Search over pressure for a chosen mean nearest-neighbour distance of BaSnO3 (R-3)

The aim was to find the pressure at which the mean nearest-neighbour distance of BaSnO3 (R-3) reached 2.153 Å, within 0.003 Å. This was determined by calculations with PBEsol in Quantum ESPRESSO. The runs were restricted to the following settings: 0, 5, 10, 15 and 20 GPa.

The first run, at 0 GPa, gave 2.182 Å. The value so far was too high. Since pressure usually brings the atoms closer together, the next run used 10 GPa, which gave 2.142 Å. A linear estimate from the last two runs gave about 7.2 GPa, and the calculation was therefore made at 5 GPa, the nearest setting, yielding 2.159 Å. The results for the neighbouring settings 5 GPa and 10 GPa lay on either side of 2.153 Å, and both were outside the tolerance. The closest was 2.159 Å, obtained with 5 GPa. Interpolating linearly between the two results gave about 6.8 GPa for the target.